The question is which of 12 crystals that contain germanium has a minimum direct gap of 0.60 eV, within 0.07 eV. The minimum direct gap is calculated for one candidate at a time, with HSE03 in VASP. The crystal structures had been relaxed beforehand with a different method, rev-vdW-DF2.

For every candidate, the mean atomic mass is known beforehand. The following table gives it.

```
candidate          mean atomic mass (u)
GeBi2Te2Se2 (R3m)                129.10
GeSb2Te4 (R3m)                   118.08
Ge3TeSeS (P3m1)                   76.09
Ge3SnO4 (Pm)                      50.07
GePbO2 (P4/nmm)                   77.96
Sc2Ge2S5 (P-3m1)                  43.94
Ge3SnSe4 (Pm)                     81.56
GeSe (wurtzite)                   75.80
GeSn3O4 (Cm)                      61.59
GeSn3Se5S3 (P3m1)                 76.65
GeSn5O6 (P4mm)                    63.51
GeSe (Pnma)                       75.80
```

For crystals that contain germanium, earlier results link mean atomic mass and minimum direct gap. When the mean atomic mass is higher, the minimum direct gap is mostly smaller. This guides the search. The first crystal tried is Ge3SnO4. The result is 2.21 eV. The result is too high. The search moves to a higher mean atomic mass. The next candidate is GeSb2Te4, at 118.08 u. It yields 0.36 eV. This result is too low. A crystal with a lower mean atomic mass is tried next. That is Ge3SnSe4, with a mean atomic mass of 81.56 u. It gives 1.20 eV. The closest result of the search was 0.36 eV, found for GeSb2Te4. By the guiding rule and the values obtained, the wanted mean atomic mass lies between 81.56 u and 118.08 u. None of the untried candidates reaches that range. The search ends at this point.